Tuning the mean nearest-neighbour distance of Ba4NbSbS8 (C2/m) by strain along [010] under uniaxial stress

At what strain along [010] under uniaxial stress is the mean nearest-neighbour distance of Ba4NbSbS8 (C2/m) equal to 2.6864 Å, within 0.0010 Å? SevenNet-l3i5 calculations in SevenNet 0.13.0 give the answer. The available settings are -2.4, -1.2, 0, +1.2 and +2.4 %, and no others can be run.

At +2.4 % the result is 2.6972 Å. 0 % comes next, because stretching a crystal usually moves its atoms apart and the value so far is too high. It gives 2.6859 Å. The target is met at 0 %, with 2.6859 Å.